This brief searches 9 crystals of space group Cc for one whose minimum direct gap is 2.978 eV, to within 0.200 eV. Each candidate is calculated in turn with mBJ, using VASP. Structural relaxation was done beforehand, with PBE. The known values of the mean atomic mass for all candidates are as follows.

```
candidate   mean atomic mass (u)
Si3Ge3N8                      30
Hf2SiN4                       63
ZrSiN2O                       33
GaCuTeSe                      85
SiGeN2O                       29
GeO2                          35
Na2In2GeS6                    49
YInTe3                       117
AgHgAsS3                      80
```

Earlier results for crystals of space group Cc show that those with a higher mean atomic mass mostly have a smaller minimum direct gap. This guides the choice of candidates. For AgHgAsS3, the first candidate, the calculated minimum direct gap is 1.853 eV. Too low. A lower mean atomic mass should help, so Na2In2GeS6 (49 u) comes next and yields 3.488 eV. A linear estimate based on the last two results points to a mean atomic mass of about 59 u, and Hf2SiN4, the nearest remaining candidate at 63 u, yields 3.378 eV. No match was found. The expected mean atomic mass lies between 63 u and 80 u, based on the results collected and on the rule that steered the search. None of the candidates not yet tried falls inside this interval. The one that came closest was Hf2SiN4, with 3.378 eV.